The density as a search criterion across crystals of space group P-3m1

This search covers 11 crystals of space group P-3m1. We seek a density of 6.191 g/cm³ within 0.200 g/cm³. Each candidate is calculated in turn with MACE-MPA-0 in MACE 0.3.16. The known mean atomic masses of the candidates are as follows.

| candidate | mean atomic mass (u) |
|---|---|
| In2Ag | 113 |
| Zr3HfCr2N6 | 53 |
| BaSr2Nb3O9 | 49 |
| ZrTa2B3 | 81 |
| Hf2GeO6 | 58 |
| Ca2ZnO3 | 32 |
| ZrCr2MoN4 | 43 |
| Sc2O3 | 28 |
| TaNb2C3 | 67 |
| CuAu5Sn6 | 147 |
| KAuO2 | 67 |

For crystals of space group P-3m1, mean atomic mass and density mostly rise together in earlier results. A higher mean atomic mass therefore suggests a higher density.

A first calculation, for Sc2O3, gives 4.069 g/cm³. Since this is too low, a crystal with a higher mean atomic mass is taken next: TaNb2C3, with a mean atomic mass of 67 u, which gives 9.818 g/cm³. Linear estimate: a mean atomic mass of about 42 u. Nearest remaining candidate: ZrCr2MoN4, at 43 u. Result: 7.325 g/cm³. A linear estimate from the last two results points to a mean atomic mass near 32 u. The closest remaining candidate is Ca2ZnO3 (32 u). Its result is 4.223 g/cm³. The search found no matching crystal. Judging by the results and the guiding rule, the wanted mean atomic mass lies between 32 u and 43 u. The untried candidates all fall outside these limits. Of the computed crystals, ZrCr2MoN4 came nearest, at 7.325 g/cm³.